Which of 17 crystals that contain strontium has an elastic constant C33 of 99.54 GPa, within 10.00 GPa? We calculate the elastic constant C33 one candidate at a time with MACE-MPA-0 in MACE 0.3.16. Earlier calculations give the volume per atom of each candidate:

<table>
<tr><th>candidate</th><th>volume per atom (Å³)</th></tr>
<tr><td>Sr2SnPbO6 (P4/mmm)</td><td>14.853</td></tr>
<tr><td>BaSrMg4Bi4 (P-3m1)</td><td>33.643</td></tr>
<tr><td>Sr2ZrHfO6 (P4/mmm)</td><td>14.491</td></tr>
<tr><td>BaSrHfPbO6 (P4_2/mmc)</td><td>15.255</td></tr>
<tr><td>SrHfRu2Si2 (P4mm)</td><td>20.243</td></tr>
<tr><td>SrCeO3 (P3m1)</td><td>15.715</td></tr>
<tr><td>SrNb3C6 (R3m)</td><td>12.729</td></tr>
<tr><td>BaSrHfSnO6 (P4/mmm)</td><td>14.380</td></tr>
<tr><td>SrPBr (I4mm)</td><td>31.392</td></tr>
<tr><td>SrVS3 (P6_3/mmc)</td><td>20.964</td></tr>
<tr><td>SrCaSb (I4/mmm)</td><td>34.785</td></tr>
<tr><td>Sr2AlO4 (I4/mmm)</td><td>13.378</td></tr>
<tr><td>Sr3TiO5 (I4/mcm)</td><td>15.730</td></tr>
<tr><td>SrCaCu2O4 (P4/mmm)</td><td>12.838</td></tr>
<tr><td>Na5Sr2As3 (I4/mmm)</td><td>28.064</td></tr>
<tr><td>BaSrPb2O6 (P4/mmm)</td><td>16.103</td></tr>
<tr><td>SrCaRu2O6 (P4/mmm)</td><td>12.398</td></tr>
</table>

Prior data on crystals that contain strontium link a larger volume per atom with a lower elastic constant C33 in most cases. This relation directs the search. We start with BaSrHfPbO6, which gives 262.73 GPa. To lower the result, the search moves to a larger volume per atom with Na5Sr2As3 (28.064 Å³), which gives 38.97 GPa. The result falls short of the target. We turn to SrVS3, whose volume per atom is smaller at 20.964 Å³, and obtain 91.51 GPa. With the target of 99.54 GPa met, this crystal is the one sought, found after three runs.